For WSi2 (I4/mmm), we search for the strain along [001] under uniaxial stress that brings the mean nearest-neighbour distance to 2.545 Å, within 0.003 Å. Each run uses LDA in GPAW 26.7.0. Only the settings -1.5, 0, +1.5 and +3 % are available for a run, and the search stays within them.

Starting at 0 %, we find 2.580 Å.

At this point the value is too high. The next run uses −1.5 %, because stretching a crystal usually moves its atoms apart, and it gives 2.545 Å.

With this value inside the tolerance, no further run is needed.